## Tuning the strain normal to the plane of Co2NiSi6 (I4/mmm) by varying the biaxial strain in the (001) plane

In this example, the biaxial strain in the (001) plane is sought at which the strain normal to the plane of Co2NiSi6 (I4/mmm) reaches 1.7 %, within 0.3 %. The question is answered by calculations with PBEsol in VASP. The choice of settings is limited, since a run can be set up only at -2.4, -1.2, +1.2 and +2.4 %.

First, the calculation is run at +2.4 %, giving -2.7 %. A value that is too low has been obtained. As a crystal that is stretched in a plane usually gets thinner across it, the next run is made at +1.2 %. This run yields -1.4 %. The next setting is found with a straight line through the last two runs, which meets the target at about -1.7 %. At -1.2 %, the nearest setting available, a value of 1.5 % is obtained. The target is therefore met within the tolerance, and the search ends here after three runs.